Question: at which share of Ga replaced by In does the band gap of GaP (zinc blende) reach 0.749 eV, within 0.040 eV? Calculations with PBEsol in Quantum ESPRESSO 7.5 answer it. Settings are limited to 0, 25, 50, 75 and 100 %.

First run at 0 %: 1.455 eV.

Because the first run already sits at the end of the available range and its result is too high, the search continues on the one remaining side with 50 %, which yields 0.900 eV.

A straight line through the two latest runs hits the target at about 64 %. At 75 %, the nearest available setting, the result is 0.767 eV.

This is within tolerance of the target, so the search ends.